At which strain along [001] under uniaxial stress does the minimum direct gap of Al3Ga4InN8 (Cm) reach 1.58 eV, within 0.01 eV? This is answered by calculations with PBEsol in SIESTA 5.4.2. All calculations start from structures that were relaxed earlier with PBE. Calculations are available only at the following settings: 0, +1, +2 and +3 %.

We begin at 0 %, which yields 1.77 eV. The value obtained at the extreme setting used first is too high. This leaves only the settings on one side to be examined, beginning with +2 %, for which the calculation gives 1.65 eV.

A linear estimate from the last two points puts the target near +3.2 %, so the run is made at +3 %, the closest setting available, and gives 1.58 eV. The result lies close enough to the target of 1.58 eV, and the search stops after three runs.